For TiN (rock salt), the pressure giving a change in volume per atom of -2.01 % (within 0.08 %) is determined by PW91 calculations in VASP. The available settings are limited to 1.5, 3, 4.5 and 6 GPa.

At 3 GPa, the first run yields -1.05 %. The result exceeds the target, but one run cannot show the direction. A second run, at 6 GPa, yields -2.06 %. This lies within the tolerance, and the search is complete.